Here the mean nearest-neighbour distance of GaBP2 (P-4m2) should come out at 2.042 Å, within 0.005 Å. The unknown is the pressure. We search for it with PET-OMat-S runs in UPET. We can only run the calculations at 0, 5, 10, 15 and 20 GPa.

At 0 GPa, the starting point, the value is 2.122 Å. The result so far is too high. Physics gives a guide here: pressure usually brings the atoms closer together. Following it, we choose 5 GPa and obtain 2.091 Å. From the last two runs, a linear estimate gives roughly 12.9 GPa. The closest setting we can use is 15 GPa. There the value is 2.041 Å. This is within the tolerance, so the search ends.